At which pressure does the volume per atom of ZrIr2MoSi2 (Pmc2_1) reach 14.7 Å³, within 0.1 Å³? We answer this with CHGNet 0.3.0 calculations in the chgnet package. The available settings are 0, 2, 4 and 8 GPa. Runs at any other setting are not possible.

We start at 2 GPa. The result is 15.1 Å³. So far the result is too high. Because pressure lowers the volume per atom, the next setting is 4 GPa. It gives 15.0 Å³.

A linear estimate puts the target at about 10.0 GPa. We choose the nearest setting, 8 GPa. The run gives 14.7 Å³. We have reached the target. The setting is 8 GPa, and the value is 14.7 Å³.